The task is to find, among 12 crystals that contain barium, one with a mean nearest-neighbour distance of 1.94 Å (within 0.02 Å). Candidates are calculated one by one using r2SCAN+rVV10 in the unnamed code. The table below gives the mean atomic mass of each candidate, which is known beforehand.

| candidate | structure | mean atomic mass (u) |
|---|---|---|
| BaSrNi6O8 | Immm | 44 |
| Ba2TaFeO6 | Fm-3m | 61 |
| Ba2CaTi3O9 | P-3m1 | 40 |
| BaGe2PbO6 | P4/mmm | 59 |
| BaHf2PbO6 | P4/mmm | 80 |
| Ba2TaRuO6 | Fm-3m | 65 |
| BaTi2PbO6 | Imm2 | 54 |
| Ba4Zr5SnO15 | Cmmm | 55 |
| Ba2NbBiO6 | Amm2 | 67 |
| BaEuSi4 | P-3m1 | 67 |
| Ba3BPO3 | P6_3/mmc | 63 |
| BaBiClO2 | Cmcm | 83 |

The choice is guided by earlier results for crystals that contain barium. There, crystals with a higher mean atomic mass mostly had a larger mean nearest-neighbour distance. We start with Ba2TaFeO6 and get 2.17 Å. The last result sits above the target. Next comes BaSrNi6O8, with its lower mean atomic mass of 44 u, and it gives 1.95 Å. Found it after two runs. The search ends.